# The surface energy as a selection criterion for films with (110) faces

This experiment searches 15 films with (110) faces for a surface energy of 0.4 J/m², allowing 0.1 J/m² either way. Each candidate is calculated separately with r2SCAN, using VASP. The mean nearest-neighbour distance of each candidate is known from earlier calculations and is listed in the table below.

```
candidate,crystal structure,film,mean nearest-neighbour distance (Å)
LiMgPdSn(110),F-43m,9.1 Å,2.7155
NbMo(110),CsCl type,11.3 Å,2.7440
TaNO(110),P2_1/c,3.5 Å,1.9186
GaN(110),rock salt,7.5 Å,2.0344
HfSnO4(110),I4_1md,9.6 Å,2.0085
GaFe(110),CsCl type,8.1 Å,2.6038
Ge2N2O(110),Cmc2_1,14.8 Å,1.7770
TiAu4(110),I4/m,4.6 Å,2.7241
YHg(110),CsCl type,13.0 Å,3.1689
CuPN2(110),I-42d,6.2 Å,1.6965
Pb2TeSe(110),P4mm,9.5 Å,2.9430
HfTiNbC3(110),I4mm,6.7 Å,2.1648
MgTe(110),rock salt,8.4 Å,2.7805
KCl(110),CsCl type,7.9 Å,3.2386
PbTe(110),rock salt,11.4 Å,3.1512
```

In earlier results for films with (110) faces, those with a larger mean nearest-neighbour distance mostly had a lower surface energy. This trend is used to decide which candidate to try next.

We start with LiMgPdSn(110). Its surface energy comes out as 0.9 J/m². The result lies above the target, which points to a larger mean nearest-neighbour distance. The next candidate is PbTe(110), with 3.1512 Å, and it gives 0.4 J/m². That is within the tolerance, so this is the crystal the search was meant to find.